PBE0@PBE calculations in GPAW locate the strain along [0001] under uniaxial stress that gives Mo2SeS3 (P3m1) a band gap of 1.674 eV, within 0.010 eV. We relax all structures with PBE+D3(BJ) before these calculations. The setup permits calculations at -3, -2, -1 and 0 % and at no other settings.

The first run, at 0 %, gives 1.815 eV.

The search opens at the extreme end of the range, and the result there is too high. That leaves settings on one side only. We run -1 % next and obtain 1.747 eV.

A straight line through the last two runs reaches the target at about -2.1 %. The nearest available setting is -2 %, which gives 1.679 eV.

This is close enough to 1.674 eV to meet the tolerance, so no further runs follow.